At which pressure does the mean nearest-neighbour distance of MgGeO3 (R-3) reach 1.901 Å, within 0.001 Å? We answered this with calculations using PET-OMat-S in UPET 0.3.1. The available runs are restricted to 0, 1.5, 3 and 6 GPa, and intermediate settings were not computed.

We started at 0 GPa, which gives 1.920 Å. So far the result is too high. Because pressure usually brings the atoms closer together, the search continued with 1.5 GPa and obtained 1.915 Å.

A linear estimate from the last two runs points to about 5.7 GPa. We used 6 GPa, as near to this as possible, and found 1.901 Å. That is close enough to the target, 1.901 Å, and the search stops here after three runs.